**Screening of crystals that contain calcium for a given volume per atom**

This search aims to identify, among 12 crystals that contain calcium, one whose volume per atom equals 17.98 Å³ within 0.40 Å³. The volume per atom of each candidate is computed individually with PBEsol in VASP 6.6.1.

The following table lists the candidates with their previously known mean atomic mass.

| candidate | mean atomic mass (u) |
|---|---|
| CaFeClO2 (C2/m) | 32.67 |
| CaZn3O4 (Amm2) | 37.53 |
| Ca2Mg4Se3S3 (P2/m) | 42.54 |
| CaTiO3 (R3m) | 27.19 |
| CaTaVO6 (F-43m) | 40.88 |
| CaCoAgAs2 (I-4m2) | 71.34 |
| BaCaZr2O6 (Cmmm) | 45.59 |
| NaCaSiHO4 (P2_1) | 19.52 |
| SrCaTiPbO6 (I-4) | 47.88 |
| Ca2TaBiO6 (P4/mmm) | 56.61 |
| Ba3Ca3Hg4 (Amm2) | 133.46 |
| CaCdAu2 (Heusler) | 136.61 |

Earlier results for crystals that contain calcium show that those with a higher mean atomic mass mostly have a larger volume per atom. This guides the choice of candidates.

The first calculation concerns CaTaVO6. Its volume per atom comes out at 12.34 Å³.

Because the result lies below the target, the choice falls on a crystal with a higher mean atomic mass, namely CaCoAgAs2 (71.34 u). The calculated value is 18.12 Å³.

With this result inside the tolerance, the search identifies this crystal as the one sought.